We look for a crystal among 12 crystals that contain titanium whose formation energy is -2.9135 eV/atom, to within 0.1000 eV/atom. Candidates are calculated one by one with PBEsol in VASP. We already have the volume per atom of every candidate from earlier calculations. These values are:

| candidate | volume per atom (Å³) |
|---|---|
| Ti2CuW (P4/mmm) | 14.8 |
| Hf2Ti2VN5 (I4/mmm) | 10.1 |
| TiTaAl3Co (Amm2) | 14.6 |
| TiSiO4 (I4_1md) | 9.1 |
| ZrHfTi2Se8 (P422) | 22.1 |
| BaSrTiSnO6 (I-4) | 13.0 |
| TiTeO (P3m1) | 18.6 |
| SrTiPb2O6 (P4mm) | 14.0 |
| La2MgTiO6 (R-3) | 12.0 |
| TiAl4Co2 (Cm) | 13.3 |
| Ti3P2N2 (P2_1/m) | 14.9 |
| Mg2ZrHfTi2O10 (Cm) | 12.3 |

Earlier results for crystals that contain titanium show that those with a larger volume per atom mostly have a higher formation energy. This guides the choice of the next candidate. First we calculate TiAl4Co2, which gives -0.3641 eV/atom. The result lies above the target, so the search moves to a smaller volume per atom. TiSiO4, at 9.1 Å³, gives -2.9065 eV/atom. That matches the target of -2.9135 eV/atom, so this crystal is the one sought.